This entry identifies which of 8 films that contain oxygen has an ionisation energy of 7.136 eV, within 0.070 eV. It calculates the ionisation energy for one candidate at a time with TM in VASP. A separate method, HSE06, supplies the relaxed crystal structures used here.

Earlier calculations give the band gap of each candidate, as the following table lists.

| candidate | crystal structure | film | band gap (eV) |
|---|---|---|---|
| Ga2O3(010) | Pbcn | 7.5 Å | 1.150 |
| GaBiTeO6(11-20) | P312 | 5.2 Å | 2.585 |
| NbGaO4(001) | P2/c | 7.4 Å | 2.822 |
| CaSnO3(10-11) | R-3 | 9.1 Å | 2.176 |
| SrTa2O6(11-20) | P-31m | 10.6 Å | 4.249 |
| HfO2(110) | P2_1/c | 10.8 Å | 2.811 |
| ZnSiO3(11-20) | R-3 | 9.5 Å | 3.040 |
| ScZrTaO6(100) | P4_2nm | 4.8 Å | 3.985 |

For films that contain oxygen, earlier results link a larger band gap to a higher ionisation energy in most cases. The choice of the next candidate follows this trend.

The first candidate is HfO2(110). Its ionisation energy is 5.900 eV.

That is too low, so the next candidate has a larger band gap: ScZrTaO6(100), with a band gap of 3.985 eV. It gives 7.680 eV.

That is too high, so the next candidate has a smaller band gap: ZnSiO3(11-20), with a band gap of 3.040 eV. It gives 7.124 eV.

With this match, the search concludes after three runs.